## Exercise: tuning the strain normal to the plane of RuSi (CsCl type) through the biaxial strain in the (001) plane

The strain normal to the plane of RuSi (CsCl type) depends on the biaxial strain in the (001) plane. We look for the biaxial strain in the (001) plane at which it equals 1.093 %, within 0.100 %. All runs use optB88-vdW in CP2K 2026.2. The allowed settings are -2, -1, +1 and +2 %, and no others.

Step 1: run at +2 %. The value is -0.911 %. The value so far is too low. We know that a crystal that is stretched in a plane usually gets thinner across it. This tells us which side to search. The next setting is -1 %, and it gives 0.523 %. A straight line through the last two runs reaches the target at about -2.2 %. The nearest available setting is -2 %. It gives 1.105 %. We are done. The setting -2 % gives 1.105 %, which meets the target of 1.093 %. In total we needed three runs.